We look for the thickness of a film with (010) faces that brings the density of states near the Fermi level of NaY2ScS4 (C2/m) to 0.639 states/eV per atom. A deviation of 0.010 states/eV per atom is allowed. The method is PBE, in VASP. Runs are possible only at 3.9, 5.8, 7.7 and 9.7 Å.

First run: 7.7 Å. Result: 0.457 states/eV per atom. Too low, and one run gives no direction. A second run follows at 3.9 Å. It gives 0.641 states/eV per atom. This meets the target. At 3.9 Å the value is 0.641 states/eV per atom.